SevenNet-l3i5 calculations in SevenNet 0.13.0, one candidate at a time, seek an elastic constant C44 of 69.1 GPa (within 2.0 GPa) among 12 crystals of space group R3m. The table lists the mean nearest-neighbour distance of each candidate, as obtained in earlier calculations.

| candidate | mean nearest-neighbour distance (Å) |
|---|---|
| V4SeS7 | 2.3161 |
| GaIn4As5 | 2.6233 |
| In7As3P4 | 2.6014 |
| AlIn3Bi2P2 | 2.6941 |
| Ge4SeS7 | 2.4477 |
| HfTi3TaN5 | 2.1599 |
| Ga4Sb2AsP | 2.5046 |
| HfPbO2F2 | 2.1748 |
| Zn2Hg3Se2S3 | 2.4809 |
| InAg3Au | 2.9282 |
| Zr2Hf2CN2 | 2.2782 |
| Pd5SiPb | 2.5509 |

In earlier results for crystals of space group R3m, the elastic constant C44 is mostly lower where the mean nearest-neighbour distance is larger. Candidates are chosen accordingly.

Zn2Hg3Se2S3 comes first and gives 14.0 GPa. To bring the value up, HfTi3TaN5 with a smaller mean nearest-neighbour distance (2.1599 Å) is calculated next: 131.3 GPa. A linear estimate from the last two results places the target near a mean nearest-neighbour distance of 2.3301 Å. The closest remaining candidate is V4SeS7, at 2.3161 Å, giving 12.8 GPa. A straight line through the last two points calls for a mean nearest-neighbour distance of about 2.2419 Å. Zr2Hf2CN2, whose mean nearest-neighbour distance is 2.2782 Å, comes nearest and gives 70.4 GPa. This crystal meets the target 69.1 GPa within the tolerance and ends the search after four runs.